The question here is at which biaxial strain in the (001) plane the volume per atom of HfTiSi2 (P2_1/m) reaches 15.89 Å³, within 0.03 Å³. I answered it with r2SCAN calculations in VASP 6.6.1. I could run the calculations only at the following settings: -1.2, 0, +1.2 and +2.4 %.

My first calculation was made at +2.4 % and gave 16.35 Å³. The last result was too high, and because stretching a crystal usually gives it more volume, the following run used +1.2 %. It returned 16.12 Å³. A linear estimate from the last two results puts the target near 0.0 %. I used the closest available setting, 0 %, which gave 15.90 Å³. This is within the tolerance, so the search ended there after three runs.